For LiNbO3 (R-3), the thickness of a film with (0001) faces is changed until the band gap comes to 3.844 eV, within 0.003 eV. Method: optB88-vdW. Program: CP2K. Runs are available only at 4.7, 9.5, 14.2 and 18.9 Å.

First run: 4.7 Å, giving 3.978 eV. The first run used the setting at the end of the range, and its value was too high. Only settings on one side remain. The next run uses 9.5 Å and gives 3.928 eV.

Still short of the target, in the right direction. The next run is at 14.2 Å, giving 3.851 eV. The last step moved toward the target but stopped short. A run further on, at 18.9 Å, gives 3.843 eV. This is within the tolerance. The search ends.